Searching crystals that contain hafnium for a target volume per atom

The task is to find which of 12 crystals that contain hafnium has a volume per atom of 12.9 Å³, within 0.2 Å³. The volume per atom is calculated for one candidate at a time, with PBE in VASP. Each candidate's mean atomic mass is given in the following table.

| candidate | mean atomic mass (u) |
|---|---|
| Zr3HfC4 (C2/m) | 62.53 |
| HfTaC2 (Cm) | 95.87 |
| Hf3N4 (Fd-3m) | 84.50 |
| Hf4AlNi4Sn (P4/m) | 109.44 |
| ZrHfO4 (P2_12_12) | 55.62 |
| HfSi2GeO8 (I-4m2) | 36.27 |
| CaHfTiPbO6 (P-42_1m) | 56.96 |
| SrHfTiPbO6 (Pmmm) | 61.72 |
| Hf9Cr3WP (P6_3/mmc) | 141.23 |
| ZrHfNb3N5 (Imm2) | 61.85 |
| HfTi2NbN4 (P2/m) | 52.89 |
| HfTaFe4 (P-3m1) | 97.14 |

Among crystals that contain hafnium, a higher mean atomic mass mostly goes with a larger volume per atom. Earlier results show this. The choice of candidate follows from it.

The opening candidate is Hf4AlNi4Sn, with a result of 16.5 Å³. The result is too high. Next comes Zr3HfC4, with a lower mean atomic mass of 62.53 u. Its value is 12.9 Å³. That is the crystal looked for. No further candidates are needed.